# Screening crystals that contain chlorine for a target minimum direct gap

We look for a crystal among 8 crystals that contain chlorine whose minimum direct gap is 1.273 eV, to within 0.200 eV. Each candidate is calculated in turn, using PBE+D3 in VASP 6.6.1. Before these calculations, all structures had been relaxed with PBE+D3(BJ).

For every candidate, the mean atomic mass is known in advance. It is listed below.

| candidate | structure | mean atomic mass (u) |
|---|---|---|
| Bi4BrCl3O4 | Amm2 | 91 |
| NaAuICl | Pmm2 | 96 |
| Mg2ZnCl6 | C2/m | 36 |
| LiAuICl | Pmm2 | 92 |
| CuAuICl | Pmm2 | 106 |
| AlCl3 | C2/m | 33 |
| MgCdCl4 | C2/m | 46 |
| CuBiSCl2 | Cmcm | 75 |

Earlier results for crystals that contain chlorine show that those with a higher mean atomic mass mostly have a smaller minimum direct gap. This trend guides the choice of candidates.

First, MgCdCl4 is calculated. The result is 4.105 eV.

Too high, so we move to a higher mean atomic mass. The candidate is Bi4BrCl3O4, at 91 u. The calculation yields 2.525 eV.

This is too high. A crystal with a higher mean atomic mass is next: CuAuICl, with 106 u. It gives 0.201 eV.

The target is estimated at a mean atomic mass of about 99 u by a straight line through the last two points, and NaAuICl, with 96 u, is the closest remaining choice. It gives 1.238 eV.

This matches the target of 1.273 eV within the tolerance. It is the crystal that was sought.